We want to find, among 9 crystals of space group R3m, a crystal with a bulk modulus of 74.7 GPa, allowing 5.0 GPa either way. The bulk modulus is calculated for one candidate after another with HSE06 in the unnamed plane-wave code.

The table below lists the mean nearest-neighbour distance of each candidate, taken from earlier calculations.

```
candidate   mean nearest-neighbour distance (Å)
ZnSe                                       2.47
Ti7TaC4                                    2.09
GaIn3Sb2P2                                 2.58
CdTe                                       2.84
ZnS                                        2.35
MgTe                                       2.80
ZnTe                                       2.66
BiSb7                                      2.91
Ti7NbC4                                    2.09
```

Earlier results tell us something helpful about crystals of space group R3m: those with a larger mean nearest-neighbour distance mostly have a lower bulk modulus. We let this guide the search.

1. To begin, we take Ti7NbC4, which gives 158.6 GPa.
2. The result is above the target. Following the rule of thumb, we move to a larger mean nearest-neighbour distance and choose GaIn3Sb2P2 (2.58 Å), which gives 56.9 GPa.
3. From a linear estimate through the last two points, the target lay near a mean nearest-neighbour distance of 2.49 Å. The nearest candidate left was ZnSe, with 2.47 Å. Its result was 62.0 GPa.
4. We are below the target, so we go to ZnS, whose mean nearest-neighbour distance of 2.35 Å is smaller. This gives 74.8 GPa.

This lies within the tolerance, so the search ends with this crystal.